At which biaxial strain in its plane does the band gap of NbReWS6 (single layer) come to 0.641 eV, within 0.040 eV? We determine this with r2SCAN in GPAW 26.7.0. Only the settings 0, +1.2, +2.4 and +3.6 % are open to calculation.

We start at 0 % and obtain 1.345 eV. A first result above the target at the outermost setting leaves only one direction open. The search therefore turns to +1.2 % and finds 1.095 eV. A straight line through the two latest results crosses the target near +3.4 %. We therefore calculate at +3.6 %, the nearest setting, and get 0.636 eV. The result meets the target within the tolerance, and the search stops after three runs.